Here I determine, with r2SCAN calculations in VASP, the strain along the line at right angles to a shortest lattice vector under uniaxial stress at which GaInSeS (single layer) has a band gap of 1.749 eV within 0.010 eV. The crystal structures had been relaxed with PBE before these calculations. My calculations cover 0, +1.2, +2.4 and +4.8 % and nothing else.

At +2.4 %, the first result is 1.647 eV. This is below the target, and one run does not show which way to move. A second run at 0 % gives 1.755 eV. With this, the search is done. The result is within the tolerance, and it took two runs.